**Dependence of the mean nearest-neighbour distance of InSb (wurtzite) on the strain along [0001] under uniaxial stress**

The question here is which strain along [0001] under uniaxial stress gives InSb (wurtzite) a mean nearest-neighbour distance of 2.821 Å, within 0.001 Å. It is answered by a series of HSE12s calculations in VASP. Calculations are available only at the settings -2.4, -1.2, 0 and +1.2 %.

The search begins at 0 %, where the result is 2.827 Å. It is established that stretching a crystal usually moves its atoms apart. Since the value so far is too high, the search moved to -2.4 %, where the calculation gave 2.806 Å. A linear estimate from the last two results places the target near -0.7 %. The closest setting that can be used is -1.2 %, and it yields 2.821 Å. This meets the target of 2.821 Å within the tolerance, and the search concludes after three runs.